The task is to find the pressure at which the lattice parameter c of HfTiV2O8 (P2) reaches 5.462 Å, within 0.004 Å. Calculations with PBEsol in SIESTA 5.4.2 answer it. Only 0, 1.5, 3 and 4.5 GPa can be used. Other settings are not available for runs.

At 0 GPa, the first calculation gives 5.488 Å. The value so far is too high. It is known that pressure usually shortens the lattice parameters. The next setting is therefore 3 GPa. It gives 5.441 Å.

The last two runs suggest, on a straight line, a setting of about 1.7 GPa. The nearest available one is 1.5 GPa. At 1.5 GPa, the value is 5.462 Å. With 5.462 Å at 1.5 GPa, the target of 5.462 Å is reached. That took three runs.